You wanted to know which of the 11 films that contain sulfur has an electron affinity of 4.145 eV, within 0.080 eV. Since the electron affinity has to be calculated for one candidate at a time, I ran them one after another with PBE+D3 in SIESTA 5.4.2.

The following table gives the mean nearest-neighbour distance of all the candidates, as found in earlier calculations.

```
candidate	crystal structure	film	mean nearest-neighbour distance (Å)
Zn5Se3S2(110)	–	10 Å, S at the surface	2.3809
BaAg2S2(11-20)	P-3m1	8.8 Å	2.6635
CdSO4(100)	Pmn2_1	13.2 Å	1.6369
CdS(110)	zinc blende	8.2 Å	2.5068
Cd4SeS3(010)	Cm	8.5 Å	2.5242
CdHgTeS(11-20)	R3m	4.4 Å	2.5925
BaSnS2(010)	P2_1/c	18.0 Å	2.7494
Al2S3(10-11)	R-3c	5.0 Å	2.2655
NaBiS2(11-20)	R-3m	6.0 Å	2.8105
CdHgSeS(11-20)	R3m	8.5 Å	2.5524
Zn3Te2S(10-10)	–	11 Å, S at the surface	2.4778
```

Earlier results for films that contain sulfur show that those with a larger mean nearest-neighbour distance mostly have a smaller electron affinity, and I used this to guide the choice.

For CdS(110), the first one I calculated, the result was 4.056 eV. Being too low, the result pointed to a crystal with a smaller mean nearest-neighbour distance. That was Zn3Te2S(10-10), at 2.4778 Å, with a result of 3.715 eV. The rule of thumb failed for Zn3Te2S(10-10), whose result lay further from the target, so the mean nearest-neighbour distance alone does not settle it. The search continued from that point. Being too low, the result pointed to a crystal with a smaller mean nearest-neighbour distance. That was Al2S3(10-11), at 2.2655 Å, with a result of 4.146 eV. That matches 4.145 eV, so this crystal is the one the search was after.